At what biaxial strain in the (0001) plane does Ti2Ta2VC5 (R-3m) reach a volume per atom of 10.408 Å³, to within 0.020 Å³? Calculations with PET-MAD-S 1.6 in UPET can settle this. For this one, runs can be done at -1.5, -0.75, 0, +0.75 and +1.5 % and nowhere in between.

A first calculation at 0 % comes out at 10.314 Å³.

The value so far is too low. Since stretching a crystal usually gives it more volume, the next setting to try is +0.75 %, and that gives 10.406 Å³.

The result is within the tolerance around the target, which ends the search after two runs.